For CdS (wurtzite), the uniaxial stress should come to 1.640 GPa, within 0.200 GPa. Calculations with Stillinger-Weber in LAMMPS determine the strain along [11-20] under uniaxial stress needed. Calculations are available only at the following settings: -2, -1, +1 and +2 %.

At +1 %, the result is 1.028 GPa. So far the result is too low. It is known that more stretching needs more tensile stress. The search therefore continues with +2 % and obtains 2.018 GPa. Neither +1 % nor +2 % gives a result within the tolerance, although the target of 1.640 GPa falls between them and no setting lies in between. Of the two, +2 % comes closer, with 2.018 GPa. A straight line through both results meets the target at roughly +1.6 %.